### Reaching a target minimum optical phonon frequency for Mg2Sn (antifluorite) by varying the shear strain between [001] and [110]

The aim here is to find the shear strain between [001] and [110] at which Mg2Sn (antifluorite) has a minimum optical phonon frequency of 177 cm⁻¹, to within 1 cm⁻¹, using PBE in GPAW. The calculations are limited to a fixed set of settings, namely 0, +1.5, +3 and +4.5 %.

A first calculation at 0 % yields 185 cm⁻¹. Next came +1.5 %, which gave 181 cm⁻¹. It was chosen because the first run, made at the outermost setting, had produced a value that was too high, leaving only the settings on one side.

From a linear estimate based on the last two runs, the target lies at about +3.0 %. Running at +3 %, the nearest available setting, yields 177 cm⁻¹. This meets the tolerance, and the search ends here, having taken three runs in total.

All runs mentioned above appear in the table below, arranged in the order in which they were performed.

```
strain (%)  min. optical phonon at Γ (cm⁻¹)
0                                       185
1.5                                     181
3                                       177
```